# Volume per atom of NiRuSiGe (Pm) as a function of biaxial strain in the (001) plane

We look for the biaxial strain in the (001) plane that gives NiRuSiGe (Pm) a volume per atom of 13.52 Å³, to within 0.02 Å³. Each run is a PBE calculation in the unnamed plane-wave code. Only a limited set of settings is available. It consists of -3, -2, -1 and 0 %.

First try: -2 %. This gives 13.37 Å³. Our value is too low. Because stretching a crystal usually gives it more volume, the search moves toward 0 %. That run gives 13.67 Å³.

A straight line through the last two runs reaches the target near -1.0 %. The closest available setting is -1 %. It gives 13.52 Å³. This is within the tolerance. The search ends.